### Matching a set effective electron mass: survey of crystals that contain magnesium

We require a crystal, from 15 crystals that contain magnesium, whose effective electron mass is 0.095 mₑ (tolerance 0.020 mₑ). Each candidate is calculated in turn with the unnamed plane-wave code at the PBEsol level. For each candidate, the minimum direct gap from previous calculations is tabulated below.

```
candidate,structure,minimum direct gap (eV)
Mg2Zn2CdSe5,Imm2,1.4
Mg2AlAgS4,I-42m,2.5
Mg5Sn2O7,C2/m,1.3
SrMgC4,Cmmm,2.6
SrMgO2,P4/mmm,2.0
MgMoO4,I4_1/a,2.4
Mg2GaAgS4,I-42m,2.1
Mg2SiGeN4,I-4,3.5
MgSnPbBr6,P312,1.9
MgGaInSnN4,Pm,0.5
YMgGaSnN4,Pm,0.9
CaMg2As2,P-3m1,1.6
MgZn2Te3,P6_3mc,1.3
Mg2SiGeO6,R3,4.8
MgGeAsP,I2_12_12_1,1.2
```

For crystals that contain magnesium, previous results indicate that the effective electron mass is mostly larger where the minimum direct gap is larger. The choice of the next candidate follows this trend. The first calculation, for Mg2GaAgS4, yields 0.211 mₑ. Since the value is too high, the search moves to a smaller minimum direct gap and takes CaMg2As2 (1.6 eV), which yields 0.365 mₑ. CaMg2As2 departs from the rule of thumb, its result lying further from the target, so the minimum direct gap alone is an imperfect guide. Being too high, this points towards a smaller minimum direct gap. The candidate YMgGaSnN4, with a minimum direct gap of 0.9 eV, gives 0.173 mₑ. The straight line through the two latest results meets the target at a minimum direct gap of about 0.6 eV. Among the remaining crystals MgGaInSnN4, with 0.5 eV, is closest, and its result is 0.088 mₑ. The result lies within tolerance of the target of 0.095 mₑ, so the search closes with this crystal.